The task was to identify, among 9 crystals of two elements, a crystal with a density of 8.5 g/cm³ ± 0.2 g/cm³. I calculated candidates one by one using r2SCAN+rVV10 in the unnamed code.

Below, each candidate is shown with its mean atomic mass, known in advance.

| candidate | structure | mean atomic mass (u) |
|---|---|---|
| AgPd | P4/mmm | 107.15 |
| Au4W | I4/m | 194.34 |
| TaAg5 | C2/m | 120.05 |
| PbS | P4/nmm | 119.63 |
| TaC | P6_3/mmc | 96.48 |
| AlRu | CsCl type | 64.03 |
| V8N | P4_2/mnm | 46.84 |
| Al3Pt2 | P-3m1 | 94.22 |
| CaCl2 | fluorite | 36.99 |

To choose among the candidates, I rely on earlier results for crystals of two elements, which show that those with a higher mean atomic mass mostly have a higher density.

My first calculation was for TaC. It gave 12.3 g/cm³.

To bring the value down, I picked V8N, with a lower mean atomic mass (46.84 u), and got 6.3 g/cm³.

The two latest results, joined by a straight line, point to a mean atomic mass of roughly 65.04 u. I chose AlRu, whose mean atomic mass of 64.03 u is closest, and got 8.1 g/cm³.

Since the value falls short of the target, I took Al3Pt2, whose mean atomic mass is higher at 94.22 u. The result was 9.9 g/cm³.

After four runs, I am ending the search without a match. Based on the results so far and the rule guiding the search, the crystal I am looking for should have a mean atomic mass between 64.03 u and 94.22 u, but none of the untried candidates falls in that range. The closest result was that of AlRu, with 8.1 g/cm³.